# On the share of Cu replaced by Ag required for a given lattice parameter b of CdCu2GeTe4 (Fmm2)

This problem asks for the share of Cu replaced by Ag that brings the lattice parameter b of CdCu2GeTe4 (Fmm2) to 8.946 Å, within 0.010 Å. Each run is an r2SCAN calculation in GPAW. Runs are possible at 0, 25, 50, 75 and 100 %, and at no intermediate or other setting.

A first run is made at 100 %. It gives 8.977 Å.

The first run, at the extreme setting, gave a value that was too high, which leaves only one direction open. The run at 75 % comes next and yields 8.947 Å.

This lies within the tolerance of the target value, and no further runs are needed.